CdPtH6 (R-3): the pressure that gives the wanted density

The pressure at which the density of CdPtH6 (R-3) reaches 8.252 g/cm³, within 0.050 g/cm³, is sought by calculations with PET-OMAD-S in UPET. No settings other than 0, 1.5, 3 and 6 GPa were considered in the runs.

The first calculation, at 0 GPa, results in 7.198 g/cm³. The result is too low, and pressure raises the density. The next setting is therefore 3 GPa, for which 7.792 g/cm³ is obtained. Linear estimation from the last two results gives about 5.3 GPa. At 6 GPa, the nearest setting available, 8.221 g/cm³ is obtained. The target of 8.252 g/cm³ is met within the tolerance, and the search is stopped.

All runs described above are listed below in the order in which they were made.

```
pressure (GPa)  density (g/cm³)
0                         7.198
3                         7.792
6                         8.221
```